We ask at which strain along [001] under uniaxial stress the transverse strain of AlGa7As5P3 (Cm) reaches 0.824 % within 0.070 %, and answer this with PET-OMAD-S calculations in UPET 0.3.1. We compute this quantity only at -3, -1.5, +1.5 and +3 %.

At −1.5 %, the calculation yields 0.383 %. The value so far is too low. Since a crystal that is stretched in one direction usually shrinks across it, the next run uses −3 %, which gives 0.777 %. This run satisfies the tolerance and completes the search.